**Search over pressure for a given mean nearest-neighbour distance of Fe2SeS (P-6m2)**

The runs below seek the pressure at which Fe2SeS (P-6m2) has a mean nearest-neighbour distance of 2.315 Å, within 0.001 Å. All of them were carried out with r2SCAN+SOC in the unnamed code. Because runs are possible only at 0, 2, 4 and 6 GPa, any setting outside this list lies beyond what the data set can address.

A first calculation at 4 GPa returns 2.324 Å. The result up to here was too high. Given that pressure usually brings the atoms closer together, the appropriate next setting was 6 GPa, and it gave 2.315 Å. This is within the tolerance of the target, so the search ended here after two runs.